Using GPAW 26.7.0 with PBEsol, runs at several settings were made to find the strain along [11-20] under uniaxial stress at which the uniaxial stress of Re4As6S3 (R3m) is -1.5 GPa, within 0.3 GPa. Only the settings -2, -1, +1 and +2 % were available for the runs.

A first run was made at +2 % and gave 3.0 GPa. Physics gives a clear hint here: more stretching needs more tensile stress. With the value too high, the next setting to try was -1 %, and it produced -1.6 GPa. This value is sufficiently close to the target, and so no further runs were needed. From interpolation between the runs, the setting that gives exactly -1.5 GPa is about -0.93 %.